Picking, from crystals of two elements, a crystal with a chosen elastic constant C11

We are given 10 crystals of two elements and need one with an elastic constant C11 of 676.57 GPa, to within 10.00 GPa. Candidates are calculated one by one using SCAN in VASP.

Earlier calculations give the following values of volume per atom for the candidates.

| candidate | volume per atom (Å³) |
|---|---|
| InSe (rock salt) | 25.137 |
| CsI (rock salt) | 58.340 |
| HfO2 (P4_2/mnm) | 12.257 |
| VC (rock salt) | 8.895 |
| GaAs (zinc blende) | 22.737 |
| HgSe (zinc blende) | 29.116 |
| CsF (rock salt) | 26.860 |
| PbSe (rock salt) | 29.073 |
| TiMo (CsCl type) | 15.618 |
| AlAs (wurtzite) | 22.799 |

To guide the choice, we use a trend from earlier results for crystals of two elements: those with a larger volume per atom mostly have a lower elastic constant C11. We begin with CsI and obtain 25.18 GPa. Too low, then. Next is HfO2, whose volume per atom of 12.257 Å³ is smaller, and it yields 303.79 GPa. As the value falls short of the target, the next candidate should have a smaller volume per atom. This is VC, at 8.895 Å³, which gives 672.58 GPa. Here we have found the crystal in question, and no further run is needed.